Which of 12 crystals that contain lead has a maximum zone-centre phonon frequency without LO shift of 649 cm⁻¹ within 30 cm⁻¹? To answer this, candidates were calculated one after another using PBE as implemented in VASP 6.6.1. For reference, the values of bulk modulus obtained in earlier calculations are summarised below for all candidates.

```
candidate                  bulk modulus (GPa)
BaPbF4 (R-3m)                            60.2
Zr2SnPbO6 (P4/mmm)                      156.7
PbSb2O6 (P-31m)                          93.2
Si2PbN4 (I-42d)                         169.6
Sn4PbSe5 (I4/mmm)                        48.1
Sr2HfPbO6 (Fm-3m)                       136.3
MgPb2Se2S (P-3m1)                        53.3
SiPbO3 (cubic perovskite)               199.4
Ti2SnPbO6 (R-3)                          89.6
Pb4Se3S (Pm-3m)                          47.6
PbTiO3 (cubic perovskite)               172.5
Pb5SeS4 (Immm)                           51.5
```

Previous results for crystals that contain lead show a general tendency for the maximum zone-centre phonon frequency without LO shift to be higher when the bulk modulus is higher, and candidates were chosen with this in mind.

1. Starting with Pb5SeS4, the calculated maximum zone-centre phonon frequency without LO shift is 217 cm⁻¹.
2. The result is under the target, so we moved to Sr2HfPbO6, a crystal with a higher bulk modulus (136.3 GPa). Its value is 780 cm⁻¹.
3. The value lies above the target. The next candidate, PbSb2O6, has a lower bulk modulus of 93.2 GPa and yields 621 cm⁻¹.

This is the crystal sought, identified after three runs.